This search looked for the strain along [001] under uniaxial stress at which TiWSi2 (Pmc2_1) had a transverse strain of 0.7 %, within 0.1 %. All runs used PBEsol in VASP. Runs could be carried out only at -2, -1, +1 and +2 %.

At +2 %, the first calculation gave -0.7 %. Because a crystal that is stretched in one direction usually shrinks across it, a value that was too low pointed towards -1 %. The run at -1 % gave 0.3 %. The last two runs, joined by a straight line, pointed to about -2.2 %. The next run was therefore made at -2 %, the nearest available setting, and gave 0.7 %. That result was close enough to 0.7 %, so the search stopped after three runs.